## Mean nearest-neighbour distance of ZrHf2TiO8 (Pm) as a function of strain along [001] under uniaxial stress

A series of PET-OMAD-S+D3(BJ) calculations with UPET was used to identify the strain along [001] under uniaxial stress at which the mean nearest-neighbour distance of ZrHf2TiO8 (Pm) comes to 1.9993 Å, within 0.0009 Å. Calculations are available only at the following settings: -3.6, -2.4, -1.2 and 0 %.

We began at -2.4 %, which yields 2.0013 Å.

Because stretching a crystal usually moves its atoms apart, a value that is too high indicates on which side the target lies. The next run was therefore made at -3.6 % and yielded 1.9968 Å.

Between the neighbouring settings -3.6 % and -2.4 %, the computed values enclose the target of 1.9993 Å, yet both lie outside the tolerance. The best available result is therefore that of -2.4 %, 2.0013 Å. On linear interpolation, the target would be reached at approximately -2.9 %.